Progress report: searching crystals that contain indium for a given band gap

This search covers 11 crystals that contain indium. The target is a band gap of 0.32 eV, with a tolerance of 0.08 eV, and I calculate the candidates singly with PBEsol in ABINIT.

I start from earlier calculations, which give the volume per atom for every candidate:

| candidate | structure | volume per atom (Å³) |
|---|---|---|
| Al3GaIn2As3P3 | Cm | 23.178 |
| CaIn2 | P6_3/mmc | 26.186 |
| Sc2InN3 | I-4m2 | 14.596 |
| Y2In3N5 | Immm | 13.335 |
| Ga2InBi3 | P3m1 | 33.857 |
| InAlN2 | Pmn2_1 | 12.749 |
| YInO3 | R32 | 13.601 |
| AlInO3 | I4/mcm | 9.895 |
| Lu2GaInO6 | P-3m1 | 13.329 |
| Al2InSbP2 | Imm2 | 24.461 |
| CaInAs | P3m1 | 26.691 |

I used a trend from earlier results for crystals that contain indium. Those with a larger volume per atom mostly have a smaller band gap. Starting with Ga2InBi3, I get 0.00 eV for the band gap. The value is too low. So the next pick is CaIn2, whose volume per atom is smaller, at 26.186 Å³. It gives 0.00 eV. Since the result is too low, I moved to Al3GaIn2As3P3, whose volume per atom is smaller at 23.178 Å³. The result is 1.25 eV. Drawing a straight line through the two latest results suggests a volume per atom of roughly 25.416 Å³. The closest remaining crystal is Al2InSbP2, at 24.461 Å³, which yields 0.25 eV. This crystal meets the target of 0.32 eV, and I stopped the search here.